**Which of the crystals of three elements has the wanted minimum direct gap**

The task is to find, among 12 crystals of three elements, one whose minimum direct gap is 3.81 eV, within 0.20 eV. I calculate candidates one by one with B3PW91 in PySCF 2.15.1. Before these calculations, PBEsol serves to relax the crystal structures.

Here is the known mean atomic mass of every candidate.

```
candidate,structure,mean atomic mass (u)
Cd2TeSe,P3m1,107.8
Al2InSb3,P3m1,89.0
HfTiO4,Cmmm,48.4
CaHfO3,cubic perovskite,53.3
CsRbBr2,P-3m1,94.5
Sb3AsSe3,R3m,96.7
PbTiO3,P4mm,60.6
CsRbCl2,P-3m1,72.3
Pb2SbI,P3m1,165.8
KNbO3,cubic perovskite,36.0
AlInP2,P-4m2,50.9
HfPdSn,half-Heusler,134.5
```

Earlier results for crystals of three elements show that those with a higher mean atomic mass mostly have a smaller minimum direct gap, and I use that to guide the choice.

Pb2SbI goes first, at 1.13 eV.

That is too low, so I take a crystal with a lower mean atomic mass next: Cd2TeSe, whose mean atomic mass is 107.8 u. It gives 1.29 eV.

Too low, so I move to a lower mean atomic mass. PbTiO3 has 60.6 u and comes out at 3.80 eV.

That is within the tolerance, so this is the crystal the search was for.